This section determines the strain along [100] under uniaxial stress for which RuB4 (Pnnm) attains a transverse strain of -0.37 %, to within 0.07 %, using PET-OMAD-S calculations in UPET. The calculations are possible at the settings -2.4, -1.2, +1.2 and +2.4 % and at no others.

At +2.4 %, the first run gives a value of -0.69 %.

So far the value is too low. Since a crystal that is stretched in one direction usually shrinks across it, the next setting should lie on the side that corrects this, and -1.2 % was chosen. It gave 0.35 %.

Drawing a straight line through the last two runs places the target near +1.3 %. The closest setting that can be used is +1.2 %, and there the result is -0.34 %.

This is close enough to the target to end the search, which took three runs in total.